Pressure as a control on the lattice parameter c of ZnS (R3m)

At which pressure would the lattice parameter c of ZnS (R3m) come to 46.5296 Å, within 0.0900 Å? We answered this with PBEsol runs in VASP 6.6.1. Runs were possible only at 0, 3, 6 and 12 GPa.

Starting at 12 GPa, we obtained 44.7629 Å. So far the value had been too low. As pressure usually shortens the lattice parameters, the search continued at 3 GPa, where the result was 45.9422 Å. A linear estimate from the last two runs put the target near -1.5 GPa, so we ran at 0 GPa, the closest setting available. It gave 46.4750 Å. That result lay close enough to the target of 46.5296 Å, so no further runs were made.